The task is to find, among 11 films that contain aluminium, one with an ionisation energy of 2.784 eV, within 0.100 eV. Candidates are calculated one by one with PBE in Quantum ESPRESSO 7.5. From earlier calculations, the band gap is known for every candidate. It is listed below.

```
candidate	crystal structure	film	band gap (eV)
Al2B5N7(110)	–	9 Å, Al at the surface	0.186
GaAlSb2(11-20)	P3m1	6.6 Å	0.481
AlIn2Cu3O6(010)	C2/m	14.4 Å	0.272
Al2O3(100)	Pbcn	14.2 Å	4.023
AlN(0001)	P6_3/mmc	10.5 Å	3.248
AlAgO2(11-20)	R-3m	4.4 Å	1.484
ScAlGaN3(001)	–	13 Å, Ga at the surface	0.426
AlGa3Sb2As2(11-20)	P3m1	8.4 Å	1.057
AlInHgO4(11-20)	R3m	8.4 Å	1.175
TaAlO4(001)	C2/m	12.4 Å	3.934
AlGa3O6(100)	–	12 Å, Al at the surface	2.382
```

Earlier data on films that contain aluminium help here. Those with a larger band gap tend to have a higher ionisation energy. So the band gap points to the next candidate.

Start with AlInHgO4(11-20). Result: 6.287 eV. Since the result is too high, the next candidate has a smaller band gap. This is Al2B5N7(110), with 0.186 eV. Its result: 2.787 eV. The result is within the tolerance. The search ends with this crystal.